**Adjusting the biaxial strain in the (001) plane to obtain a chosen minimum direct gap for Sr3NbGaO7 (I4mm)**

The question addressed by these PBEsol calculations in Quantum ESPRESSO 7.5 is at which biaxial strain in the (001) plane the minimum direct gap of Sr3NbGaO7 (I4mm) equals 1.31 eV, within a tolerance of 0.02 eV. Only the settings -2, -1, 0, +1 and +2 % were available for the runs.

The first run, at 0 %, gives 1.06 eV. As the result is too low and the direction of change is not yet known, we try +1 % next and obtain 0.94 eV. A linear estimate from the last two results places the target near -2.1 %, so the next run is at -2 %, the closest available setting. It yields 1.31 eV. Since this falls within the tolerance, the search is finished.